Finding the thickness of a film with (11-20) faces that gives Cd2Hg2Te3Se (P3m1) the wanted electron affinity

This entry tracks the search for the thickness of a film with (11-20) faces that brings the electron affinity of Cd2Hg2Te3Se (P3m1) to 3.951 eV, within 0.040 eV, using AM05 calculations in SIESTA. These calculations start from structures that were relaxed with PBEsol beforehand. We only have calculations at 4.5, 6.8, 9.1 and 11.3 Å, so those are the settings to choose from.

Starting at 6.8 Å, we get 3.718 eV. Too low so far. To see which way the value moves, we add a run at 9.1 Å, which gives 3.963 eV. That result is within the tolerance, which ends the search.